The biaxial strain in the (0001) plane is varied until the mean nearest-neighbour distance of Ge2Sb2Te5 (P-3m1), calculated with rVV10 in the unnamed code, lies within 0.002 Å of 3.045 Å. The choice is limited to 0, +1, +2 and +3 %, since runs are possible only there.

The first run, at +1 %, gives 3.058 Å.

The value so far is too high. Since stretching a crystal usually moves its atoms apart, the next setting is 0 %, which gives 3.046 Å. That is close enough to 3.045 Å. The search needed two runs in all.